The question is which pressure brings the density of Cs2HgBiF6 (Fm-3m) to 6.503 g/cm³, within 0.030 g/cm³. It is answered by PBEsol calculations carried out with VASP. Runs are available at 0, 1, 2, 3 and 4 GPa and at no intermediate or further settings.

A first run at 0 GPa results in 5.986 g/cm³. It is known that pressure raises the density. With the current value too low, this points to 2 GPa as the next setting. The run gave 6.279 g/cm³.

Since the value moved toward the target but did not reach it, the next run is at 4 GPa, further in the same direction. It gives 6.522 g/cm³. This is sufficiently close to the target of 6.503 g/cm³, so the search ends after three runs.